**Finding the biaxial strain in the (001) plane that gives B6PN5 (Cm) its target strain normal to the plane**

We look for the biaxial strain in the (001) plane that gives B6PN5 (Cm) a strain normal to the plane of -1.7 %, to within 0.2 %, using MACE-MPA-0 in MACE. We can run the calculations only at -2.4, -1.2, +1.2 and +2.4 %.

The run at -1.2 % gives 0.9 %. The value so far is too high. Since a crystal that is stretched in a plane usually gets thinner across it, the next run moves to +1.2 %, which gives -0.9 %. We fit a straight line to the last two runs, which hits the target near +2.3 %. The run at +2.4 %, closest to that, gives -1.8 %. The result falls within the tolerance, and the search ends.